Locating the biaxial strain in the (0001) plane at which Ga2In2TeSe3 (P3m1) attains a target volume per atom

For Ga2In2TeSe3 (P3m1), we seek the biaxial strain in the (0001) plane that yields a volume per atom of 27.68 Å³ to within 0.05 Å³, by means of PET-MAD-S 1.6+D3(BJ) calculations in UPET. Runs are available exclusively at -2.4, -1.6, -0.8 and 0 %, and no intermediate settings were examined.

A first run is performed at 0 % and gives 28.35 Å³. The result to date is too high. It is established that stretching a crystal usually gives it more volume, so the search continues with -1.6 %, for which a value of 27.68 Å³ is obtained. The target is reproduced within the tolerance, and the search terminates at this point.